At which pressure does the lattice parameter c of LiAgSn2 (P-3m1) come to 5.4082 Å, within 0.0070 Å? Calculations with PBE in VASP 6.6.1 are used to answer this. No runs can be made at settings other than 0, 0.5, 1 and 2 GPa.

Starting at 0 GPa, the result is 5.4558 Å. The next run uses 1 GPa and gives 5.3697 Å. It was chosen because the value so far is too high and pressure usually shortens the lattice parameters. The linear estimate from the last two runs is about 0.55 GPa. The closest setting that can be run is 0.5 GPa, and it gives 5.4083 Å. The result lies close enough to the target of 5.4082 Å, so no further run is needed.

All runs are summarised below in order of execution.

```
pressure (GPa),c (Å)
0,5.4558
1,5.3697
0.5,5.4083
```